The target is a volume per atom of 19.078 Å³ ± 0.005 Å³ for Ga (Cmce). The strain along [100] under uniaxial stress is varied, and each setting is evaluated with PET-OMAD-S in UPET 0.3.1. No settings other than -1, -0.5, 0, +0.5 and +1 % are accessible in the calculations.

An initial calculation at -0.5 % resulted in 19.052 Å³. As the result is too low and stretching a crystal usually gives it more volume, the search was moved accordingly. With +0.5 %, 19.102 Å³ was obtained. A linear estimate from the last two results places the target near +0.02 %. The closest available setting is 0 %, which gave 19.075 Å³. With 19.075 Å³ at 0 %, the target is met, and the search ends after three runs.